Using SCAN in VASP 6.6.1, the ionisation energy was computed candidate by candidate to find, among 11 films that contain iodine, one at 5.384 eV within 0.060 eV. Prior to these calculations, the structures were relaxed with PBEsol. For each candidate, the band gap had been obtained in earlier calculations. These values are shown below.

\begin{tabular}{lrrr}
\hline
candidate & crystal structure & film & band gap (eV) \\
\hline
CsI(110) & rock salt & 13.5 Å & 4.10 \\
Mg2AsI(11-20) & P3m1 & 4.1 Å & 1.76 \\
KI(001) & rock salt & 7.0 Å & 4.77 \\
Cs2ZrI6(111) & Fm-3m & 20.0 Å & 2.11 \\
KIO3(010) & P2\_1/m & 9.6 Å & 3.72 \\
InI(001) & Cmcm & 14.1 Å & 1.85 \\
CsI3(010) & Pnma & 13.6 Å & 2.11 \\
LiIO3(10-10) & P6\_3 & 14.0 Å & 3.95 \\
Mg3H2I2Cl2(100) & – & 7 Å, I at the surface & 2.87 \\
Na4H2ICl(11-20) & – & 7 Å, I at the surface & 3.88 \\
Cd2P3I(001) & C2/c & 3.7 Å & 1.58 \\
\hline
\end{tabular}

For films that contain iodine, earlier results indicated that the ionisation energy was mostly higher when the band gap was larger. The choice of candidates followed this trend.

1. The calculation for LiIO3(10-10), the first candidate, yielded 6.783 eV.
2. This result was too high, so a crystal with a smaller band gap was taken next: Cd2P3I(001), with 1.58 eV, gave 5.051 eV.
3. To raise the result, we selected CsI3(010), whose band gap of 2.11 eV was larger, and obtained 5.887 eV.
4. A straight line through the last two results placed the target at a band gap of about 1.79 eV. Of the remaining candidates, Mg2AsI(11-20) came closest, with 1.76 eV, and gave 5.228 eV.
5. A linear estimate from the last two results indicated a band gap of about 1.84 eV. The nearest remaining candidate, InI(001) (1.85 eV), yielded 5.341 eV.

The search among crystals ended here, as this candidate matched the target within the tolerance.